For Si (diamond), the share of Si replaced by Sn is varied until the calculated lattice parameter a equals 5.606 Å within 0.060 Å. All runs use MACE-MPA-0 in MACE. Calculations are available only at the following settings: 0, 12.5, 50, 75 and 100 %.

The search begins at 50 %, which gives 6.021 Å. With the value too high and only one run available, the correct direction is unknown. A run at 12.5 % gives 5.623 Å. This is within the tolerance of the target, and the search ends.